### Finding the pressure that gives HfTiO4 (I-4m2) a chosen volume per atom

We want the pressure at which HfTiO4 (I-4m2) has a volume per atom of 11.741 Å³, within 0.050 Å³. To find it, runs are made with LDA in VASP 6.6.1. A run may be requested at 0, 5, 10 and 20 GPa, but not at any other setting.

The search starts at 0 GPa. The result there is 12.296 Å³.

So far the result is too high. Given that pressure lowers the volume per atom, the setting on the side indicated is 10 GPa, and it yields 11.731 Å³.

The result falls within the tolerance, so no further runs are needed. In all, two runs were made.

An interpolation between the runs puts the point of exactly 11.741 Å³ at roughly 9.82 GPa.